We want the biaxial strain in the (110) plane at which Cu2ZnSnSe4 (I-42m) has a volume per atom of 22.625 Å³, within 0.050 Å³. The calculations for this are done with PET-OMAD-S in UPET 0.3.1. The available settings are -2, -1, 0, +1 and +2 %, and runs can only be done at these values.

At +2 %, the first calculation gives 23.169 Å³.

The current result is too high. We can use what we know, namely that stretching a crystal usually gives it more volume, to pick 0 % as the next setting. It gives 22.629 Å³.

The run at 0 % gives 22.629 Å³, which meets the target. We can stop here, after two runs.